Locating the biaxial strain in the (001) plane at which TaC (rock salt) attains a target mean nearest-neighbour distance

The question addressed is which biaxial strain in the (001) plane brings the mean nearest-neighbour distance of TaC (rock salt) to 2.1840 Å, within 0.0030 Å. Answers are obtained from PBE calculations carried out in Quantum ESPRESSO. Within this study, a crystal can be evaluated at -2.4, -1.6, -0.8 and 0 % only.

The first run, at 0 %, gives 2.2373 Å.

The result up to this point is too high. Given that stretching a crystal usually moves its atoms apart, the setting -0.8 % is examined next. It gives 2.2194 Å.

A linear estimate from the two latest runs gives approximately -2.38 %. The nearest available setting is -2.4 %, where the result is 2.1836 Å.

This is within the tolerance around the target, and no further runs are needed. The search required three runs in total.